Screening sheets that contain tin by minimum direct gap

This search looks for a crystal among 11 sheets that contain tin whose minimum direct gap comes to 0.90 eV, to within 0.06 eV. Each is calculated in turn with rVV10 in the unnamed code. Mean nearest-neighbour distance of the candidates, from earlier calculations:

```
candidate           form  mean nearest-neighbour distance (Å)
ZrSnS4          2 layers                                2.589
SnSb2Te4        2 layers                                3.114
SnO             2 layers                                2.163
Ge3SnSe2S2  single layer                                2.533
SnBiSbSe4       2 layers                                2.942
Sn3TeSe8    single layer                                2.783
PtSnSe4         4 layers                                2.608
Pt2Sn3S10   single layer                                2.508
GeSnSeS         4 layers                                2.586
GeSnI2Br2       3 layers                                2.975
HfSn3S8         3 layers                                2.602
```

Earlier results on sheets that contain tin show a trend: where mean nearest-neighbour distance is larger, minimum direct gap is mostly smaller. Candidates are chosen with this in mind.

Starting with SnSb2Te4, the minimum direct gap comes out as 0.36 eV.

The result is below target, so SnBiSbSe4, with a smaller mean nearest-neighbour distance of 2.942 Å, is next. It gives 0.33 eV.

The result for SnBiSbSe4 moved away from the target, against the rule of thumb. Mean nearest-neighbour distance is not all that counts. Result too low. Next candidate PtSnSe4, mean nearest-neighbour distance 2.608 Å, smaller than before. Result 0.70 eV.

From a linear estimate, the target lies at a mean nearest-neighbour distance of about 2.427 Å. Pt2Sn3S10 has 2.508 Å and yields 1.52 eV.

Straight-line estimate for mean nearest-neighbour distance: 2.584 Å. Of the remaining crystals, GeSnSeS (2.586 Å) comes closest. Result 0.93 eV.

That matches the target of 0.90 eV, so this crystal is the answer. Search closed after five runs.